The task is to find the shear strain between [010] and [100] at which TaNb4CN4 (Amm2) has a mean nearest-neighbour distance of 2.2244 Å, within 0.0009 Å. The calculations use PBE in VASP. Results can be obtained at 0, +0.75, +1.5 and +2.25 % only.

At 0 %, the first calculation gives 2.2304 Å.
The first run used an end setting. Its result is too high. So the remaining candidates all lie on one side. The run at +0.75 % comes next. It yields 2.2263 Å.
The last step went the right way, but not far enough. The next run goes further, to +1.5 %. It gives 2.2219 Å.
The results for +0.75 % and +1.5 % lie on either side of 2.2244 Å. These are neighbouring settings. Neither falls within the tolerance. The closer result comes from +0.75 %: 2.2263 Å. A straight line between them would reach 2.2244 Å near +1.07 %.